# Determination of the pressure yielding a specified minimum direct gap for Si3Ge (P3m1)

For Si3Ge (P3m1), the pressure that brings the minimum direct gap to 0.824 eV within 0.010 eV was sought through calculations with rev-vdW-DF2 in VASP. The structures used had been relaxed beforehand with PBEsol. The settings available for the runs are limited to 0, 2, 4 and 8 GPa.

A first run was made at 0 GPa and gave 0.698 eV. Since the first run, at the outermost setting, gave too low a value, only one direction was left open. Accordingly, 2 GPa was examined next, and 0.760 eV was obtained. According to a straight line through the two latest results, the target lies at about 4.1 GPa. At 4 GPa, the nearest possible setting, 0.817 eV was obtained. As this falls within the tolerance, no further settings were examined.